Which of 11 crystals that contain arsenic has an effective electron mass of 0.31 mₑ, within 0.01 mₑ? We calculate the effective electron mass for one candidate at a time, with LDA in GPAW.

The table below lists the band gap of every candidate, taken from earlier calculations.

| candidate | band gap (eV) |
|---|---|
| In4AsP3 (I-42m) | 0.350 |
| Al3AsP2 (P3m1) | 1.207 |
| Cs2MgAsI (Ima2) | 1.028 |
| Ga4SbAsP2 (I-4) | 0.721 |
| Al3GaSbAs3 (Cm) | 0.863 |
| GaBSbAs (R3m) | 0.551 |
| Mg3SbAs (C2/m) | 0.400 |
| Al4Bi2SbAs (P-42m) | 0.405 |
| Ca2AsBr (R-3m) | 1.121 |
| Al3CuAs2Te2 (P-4m2) | 0.742 |
| AlGa4As5 (Cm) | 0.744 |

Earlier results show a rule for crystals that contain arsenic: if the band gap is larger, the effective electron mass is mostly larger too. The choice follows this rule.

We start with Cs2MgAsI. Its effective electron mass comes out as 0.21 mₑ. This lies below the target. A crystal with a larger band gap comes next, namely Al3AsP2 (1.207 eV), and the result is 0.32 mₑ. That matches 0.31 mₑ closely enough, and we have found our crystal.